Which share of N replaced by S gives InN (wurtzite) a lattice parameter a of 3.566 Å, within 0.002 Å? We answer this with PBEsol calculations in the unnamed code. Runs are available at 0, 4.17, 6.25 and 12.5 % and at no other setting, so the answer must be one of these.

The first run, at 12.5 %, gives 3.610 Å. Our first choice is the setting at one end of the range, and the result is too high. Only one side is left to search. We continue with 6.25 %, which gives 3.574 Å. A linear estimate from the last two runs points to about 4.9 %. We run at 4.17 %, the closest setting we have, and get 3.562 Å. Settings 4.17 % and 6.25 % are neighbours, and their results bracket 3.566 Å. Neither result is close enough. We report 4.17 % as the closest, at 3.562 Å, and a linear interpolation puts the target near 4.9 %.